Among 12 crystals that contain silicon, one with a maximum zone-centre phonon frequency without LO shift of 1060 cm⁻¹, within 30 cm⁻¹, is sought. Candidates are calculated one at a time with optB86b-vdW in VASP 6.6.1. Each candidate comes with a known mean atomic mass, listed below.

```
candidate     structure  mean atomic mass (u)
Si3Ge               R3m                 39.22
Pd2Si      antifluorite                 80.31
ZrSiO4            F-43m                 30.55
HfNiSi     half-Heusler                 88.42
HfSiO4            F-43m                 45.10
CoSi2          fluorite                 38.37
SiGe3              P3m1                 61.49
Pt2Si      antifluorite                139.41
TiSi               Cmmm                 37.98
SiSn               Pmma                 73.40
LaZnSi         P6_3/mmc                 77.46
Ni2Si      antifluorite                 48.49
```

The choice is guided by earlier results for crystals that contain silicon: where the mean atomic mass is higher, values of maximum zone-centre phonon frequency without LO shift are mostly lower.

Calculated first, Si3Ge gives 488 cm⁻¹. The value is too low, so ZrSiO4 is tried next for its lower mean atomic mass of 30.55 u. It gives 1043 cm⁻¹. This is the crystal that was looked for, and the search ends.